The target is a minimum direct gap of 1.616 eV for W4Se3S5 (P3m1), with a tolerance of 0.020 eV. The biaxial strain in the (0001) plane is varied between runs, each calculated with PBE+D3(BJ) in GPAW. At settings other than -3, -2, -1 and 0 %, no runs could be done.

Starting at 0 %, one obtains 1.235 eV. The value from the first run is too low, and that run used the extreme setting. Accordingly, the search continues on the one remaining side with -1 %, which gives 1.381 eV. A straight line through the last two runs reaches the target at about -2.6 %. The nearest available setting is -3 %, which gives 1.609 eV. The deviation from the target is now within the tolerance, and the search is concluded.

The runs are summarized below in the order in which they were performed.

```
strain (%)  minimum direct gap (eV)
0                             1.235
-1                            1.381
-3                            1.609
```